Calculations with r2SCAN in the unnamed code are used to find the strain along [11-20] under uniaxial stress at which AlGa2SbAs2 (P3m1) has a minimum direct gap of 0.16 eV. A deviation of up to 0.01 eV is accepted. Runs can only be done at 0, +0.5, +1 and +1.5 %.

The first setting is 0 %, and it gives 0.27 eV. An end setting was tried first, and the value it gave lies above the target. The remaining candidates are therefore all on one side. +0.5 % is next and yields 0.23 eV.

A linear estimate from the last two runs points to about +1.38 %. The closest setting on offer is +1.5 %. It gives 0.16 eV. This is within the tolerance. The search is complete.